To find the thickness of a film with (11-20) faces at which AlAg (WC type) attains a mean nearest-neighbour distance of 2.6602 Å, within 0.0010 Å, we performed a series of PBE calculations with Quantum ESPRESSO 7.5. Since runs are possible only at 4.5, 5.9, 7.4 and 8.9 Å, the answer is restricted to these values.

Starting at 8.9 Å, we obtain 2.7105 Å.

With the first run at the edge of the range giving too high a value, the search could continue in one direction only, and the run at 5.9 Å then gave 2.6607 Å. This value lies within the tolerance, so the search was complete after two runs.